I tried to determine the share of Nb replaced by V at which NbC (rock salt) reaches a volume per atom of 10.6 Å³, allowing a deviation of 0.1 Å³. All runs were done with PET-MAD-S 1.6 in UPET 0.3.1. The settings available to me were 0, 33.3, 66.7 and 100 %, and no others.

My first run, at 66.7 %, gave 9.8 Å³.

Since the result was too low and a single run did not show the direction, I ran a second calculation at 0 %, which gave 11.4 Å³.

From a linear estimate based on the last two runs, the target should be at about 33 %. I ran the closest available setting, 33.3 %, and got 10.6 Å³.

Since this lies within the tolerance, I took it as the final result and stopped.